# Picking, from sheets that contain hafnium, a crystal with a chosen work function

The task is to find, among 13 sheets that contain hafnium, a crystal whose work function is 4.74 eV within 0.04 eV. Each candidate is computed in turn with PBE+D3(BJ) in GPAW.

From earlier calculations we already have the mean nearest-neighbour distance for every candidate:

| candidate | form | mean nearest-neighbour distance (Å) |
|---|---|---|
| HfTaSe4 | 3 layers | 2.615 |
| HfNbSe4 | 2 layers | 2.618 |
| HfTe2 | parallel, Te over Hf | 2.875 |
| ZrHfTiSe6 | 2 layers | 2.597 |
| ZrHfTaSe6 | single layer | 2.634 |
| Hf3TaSe7S | 2 layers | 2.588 |
| Hf2VS6 | 2 layers | 2.453 |
| HfNbS4 | 2 layers | 2.488 |
| HfTiSe2S2 | 2 layers | 2.497 |
| HfSnSe4 | 2 layers | 2.687 |
| ZrHf2Te3Se3 | 2 layers | 2.734 |
| HfTe5 | 2 layers | 2.893 |
| HfTeSe | 4 layers | 2.736 |

To guide the choice, we use a trend from earlier results for sheets that contain hafnium: those with a larger mean nearest-neighbour distance mostly have a smaller work function.

A first calculation on HfNbS4 returns 5.40 eV. Too high, then. Next is HfSnSe4, whose mean nearest-neighbour distance of 2.687 Å is larger, and it yields 5.80 eV. For HfSnSe4, the outcome runs against the tendency, so mean nearest-neighbour distance does not account for everything. The search goes on. To bring the result down, the search picks a crystal with a larger mean nearest-neighbour distance: HfTe5 (2.893 Å). It gives 4.40 eV. Next, a linear estimate gives a mean nearest-neighbour distance of about 2.843 Å, and HfTe2, with 2.875 Å, is the closest candidate left. It gives 4.73 eV. Here we have found the crystal in question, and no further run is needed.